## Adjustment of strain along [001] under uniaxial stress toward a set density for Ba2ZrTiO6 (P4/mmm)

The target was a density of 6.088 g/cm³ for Ba2ZrTiO6 (P4/mmm), within 0.006 g/cm³, reached by varying the strain along [001] under uniaxial stress. The calculations used rigid-ion Morse in LAMMPS. Runs were possible only at -2, -1, 0, +1 and +2 %.

A first calculation at 0 % returned 6.149 g/cm³. The last value came out too high. As stretching a crystal usually lowers its density, the appropriate side was clear, and +2 % produced 6.088 g/cm³. The tolerance was met at this point, and the search for 6.088 g/cm³ was complete.